We look for a crystal with a longitudinal speed of sound of 3.408 km/s, within 0.100 km/s, among 12 crystals of space group P4/mmm. Each candidate is calculated separately with PET-OMat-S, using UPET. The table below gives the mean nearest-neighbour distance of each candidate, taken from earlier calculations.

| candidate | mean nearest-neighbour distance (Å) |
|---|---|
| Fe2PtRu | 2.63 |
| HfTaC2 | 2.27 |
| RhW | 2.76 |
| TaVC2 | 2.17 |
| NiMo | 2.62 |
| Mg2CoAg | 2.70 |
| ScMnS2 | 2.59 |
| ZrVN2 | 2.20 |
| Ti2CrAl12Mo | 2.70 |
| HfTiRu4Si4 | 2.48 |
| Sr2HfCrO6 | 2.12 |
| Cu2AuSn | 2.79 |

Among crystals of space group P4/mmm, a larger mean nearest-neighbour distance has mostly gone together with a lower longitudinal speed of sound in earlier results, and the search uses this as a guide.

1. Starting with Ti2CrAl12Mo, we obtain 7.497 km/s.
2. Since the last result is too high, Cu2AuSn is chosen next for its larger mean nearest-neighbour distance of 2.79 Å. The calculation gives 3.392 km/s.

Its result matches the target of 3.408 km/s within the tolerance, so the search stops after two runs with this crystal.